## Finding a crystal with a chosen volume per atom among crystals of space group Amm2

This part records a search among 11 crystals of space group Amm2 for a volume per atom of 17.599 Å³, within 0.300 Å³. Each candidate was calculated on its own with PBE in CP2K.

I already had the mean atomic mass of each candidate. The list follows.

```
candidate  mean atomic mass (u)
BaSn2PbO6                    68
Ba2TiPbO6                    63
ZrSiGe2                      66
LaNbGe2O6                    47
Ti3VCN3                      31
ZrTiNiSi3                    47
NbMoO5                       38
Ge7Pb                        89
MgTa2O6                      54
ZrWO5                        51
Li2NbVO6                     25
```

Among crystals of space group Amm2, the earlier calculations mostly pair a higher mean atomic mass with a larger volume per atom. I applied this rule only to crystals of space group Amm2 when choosing the next candidate.

I started with ZrSiGe2, whose volume per atom came out as 21.165 Å³.

To bring the value down, I turned to a crystal with a lower mean atomic mass. That was ZrWO5, at 51 u, which gave 14.463 Å³.

The last two results place the target at a mean atomic mass of about 58 u on a straight line. Nearest among the remaining crystals is MgTa2O6 (54 u), which gave 17.446 Å³.

Since this result is within the tolerance, I stopped here. This is the crystal the search was for.